# Screening of carbon-doped crystals for a wanted maximum gap near the Fermi level

Which of 12 carbon-doped crystals has a maximum gap near the Fermi level of 0.53 eV, within 0.08 eV, is determined with PBE in the unnamed code, the maximum gap near the Fermi level being calculated for one candidate at a time.

The table below lists the distance to the site's neighbours of the candidates as known from earlier calculations.

```
candidate   crystal structure                     defect  mean distance to neighbours (Å)
AlGa2AsP2                P3m1  C-doped, cell of 24 atoms                            2.036
Si2GeN4                  Imma  C-doped, cell of 28 atoms                            1.950
ZnAl6SiN8                  Pm  C-doped, cell of 32 atoms                            1.979
Si5GeN8                    Pm  C-doped, cell of 28 atoms                            1.831
Ga5InN6                  P3m1  C-doped, cell of 36 atoms                            1.986
YSc4InN6                   C2  C-doped, cell of 36 atoms                            2.328
Sc4In3N7                 C2/m  C-doped, cell of 28 atoms                            2.302
Y2ScInN4                I-4m2  C-doped, cell of 32 atoms                            2.403
InAlN2                     Cm  C-doped, cell of 36 atoms                            2.046
YSc2InN4                I-4m2  C-doped, cell of 32 atoms                            2.348
Al3GaIn2N6               P3m1  C-doped, cell of 36 atoms                            2.020
ScN                  P6_3/mmc  C-doped, cell of 32 atoms                            2.219
```

Earlier results for carbon-doped crystals indicate that a larger distance to the site's neighbours mostly comes with a smaller maximum gap near the Fermi level, and the candidates are chosen with this in mind.

A maximum gap near the Fermi level of 2.77 eV is obtained for the first candidate, C-doped Si5GeN8. The value lies above the target. The next candidate, C-doped YSc2InN4, has a larger distance to the site's neighbours (2.348 Å) and yields 0.36 eV. From a linear estimate through the last two results, the target corresponds to a distance to the site's neighbours of about 2.312 Å. The closest remaining candidate is C-doped Sc4In3N7, with 2.302 Å, which yields 1.25 eV. A distance to the site's neighbours of about 2.339 Å is estimated for the target by a straight line through the last two points. C-doped YSc4InN6, with 2.328 Å, comes nearest and yields 0.49 eV. With this result, the search is concluded. This crystal meets the target.